Adjusting pressure to reach a chosen density in Si7C (P3m1)

Task: set the pressure so that the density of Si7C (P3m1) is 2.51 g/cm³, within 0.01 g/cm³. Method: MEAM. Program: LAMMPS 22 Jul 2025. Calculations can be done at 0, 1.5, 3 and 6 GPa and at no other setting.

The first run, at 0 GPa, gives 2.48 g/cm³. Result so far: too low. From physics, pressure raises the density. The search therefore continues with 3 GPa, which gives 2.55 g/cm³.

The last two runs define a straight line. It meets the target near 1.3 GPa. The closest setting is 1.5 GPa, which gives 2.51 g/cm³. At 1.5 GPa, the result is 2.51 g/cm³. The target is met after three runs.